Finding the biaxial strain in the (0001) plane at which WMoN2 (P3m1) attains a chosen density

At what biaxial strain in the (0001) plane does WMoN2 (P3m1) reach a density of 12.93 g/cm³, within 0.02 g/cm³? I addressed this with a series of LDA calculations in SIESTA 5.4.2. Calculations can be carried out only at the following settings: -0.75, 0, +0.75 and +1.5 %.

I started the search at −0.75 %, which gave 13.19 g/cm³.

Given that stretching a crystal usually lowers its density, and that the value so far was too high, the appropriate next setting was +0.75 %. At this setting I found 12.93 g/cm³. With this value inside the tolerance, I stopped the search after two runs in total.